# Identification of a crystal with a specified effective electron mass among crystals that contain bismuth

The following question is considered: which of 12 crystals that contain bismuth has an effective electron mass of 0.851 mₑ, within 0.030 mₑ? The effective electron mass is obtained with LDA in CP2K, one candidate after another. For each candidate, the band gap has already been calculated. The values are given below.

```
candidate              band gap (eV)
Bi4NClO4 (C2/m)                 0.45
RbBiS2 (R-3m)                   1.21
SnPbBi2O6 (R-3)                 1.38
BiSbN2F2 (C2/c)                 1.58
ZrCoBi (half-Heusler)           1.03
CuBiPCl (P3m1)                  0.43
Bi2PICl2 (Pmn2_1)               0.80
Tl3BiSe3 (R3m)                  0.55
ScBiTeSe2 (R3m)                 0.56
Y3BiSe2O4 (Amm2)                1.63
NaBiO3 (C2/m)                   1.06
Bi4Te3S3 (Cm)                   0.32
```

The choice is guided by a trend seen in earlier results for crystals that contain bismuth: among them, a larger band gap mostly goes with a larger effective electron mass.

A value of 0.730 mₑ results for SnPbBi2O6, the first candidate.

This result is too low, so a crystal with a larger band gap is taken next: BiSbN2F2, with a band gap of 1.58 eV. It gives 0.833 mₑ.

Since this value lies within the tolerance, the crystal is identified as the one that was sought, two runs having been made in all.